Screening films with (110) faces that contain chlorine for a target electron affinity

In this exercise, we search 9 films with (110) faces that contain chlorine for one with an electron affinity of 1.32 eV, to within 0.06 eV. Each candidate is calculated separately with PBE in the unnamed plane-wave code.

The following table shows the mean nearest-neighbour distance for all candidates, known from earlier calculations.

```
candidate       crystal structure                     film  mean nearest-neighbour distance (Å)
K3Ag2Cl5(110)                   –  11 Å, Ag at the surface                                2.860
Cs5Br2Cl3(110)                  –  14 Å, Br at the surface                                3.524
Cs5I2Cl3(110)                   –   14 Å, I at the surface                                3.539
CsCl(110)                       –  14 Å, Cl at the surface                                3.523
KCl(110)                        –   11 Å, K at the surface                                3.110
RbKCl2(110)                P4/mmm                    9.8 Å                                3.218
K3Na2Cl5(110)                   –  11 Å, Na at the surface                                2.953
Cs5Cl3F2(110)                   –   14 Å, F at the surface                                3.308
Rb2K3Cl5(110)                   –  11 Å, Rb at the surface                                3.165
```

Earlier results tell us something useful here: among films with (110) faces that contain chlorine, the electron affinity is mostly smaller when the mean nearest-neighbour distance is larger. The choice of candidates follows this trend.

Our first run is for KCl(110), which gives 1.48 eV. Since we are above the target, we move to a larger mean nearest-neighbour distance and try Rb2K3Cl5(110), with a mean nearest-neighbour distance of 3.165 Å. This gives 1.28 eV. The result is within the tolerance, and this crystal is the one the search was after.